Aim of this series: the biaxial strain in the (001) plane giving NaLaZr2O6 (Imm2) a density of 5.125 g/cm³ within 0.010 g/cm³, found from runs with SevenNet-0 in SevenNet. The runs were limited to 0, +1.2, +2.4 and +3.6 %. No other settings were possible.

Started at 0 %. Result: 5.246 g/cm³. So far the result was too high. It is known that stretching a crystal usually lowers its density. On that basis +2.4 % was chosen next. It gave 5.098 g/cm³.

The results at 0 % and +2.4 % lay on either side of the target. A run at +1.2 %, between the two, gave 5.170 g/cm³. No setting met the target of 5.125 g/cm³. The neighbouring settings +1.2 % and +2.4 % bracketed it, but neither result was within the tolerance. The closest was +2.4 %, with 5.098 g/cm³. A straight line between the two results reached the target at about +1.9 %.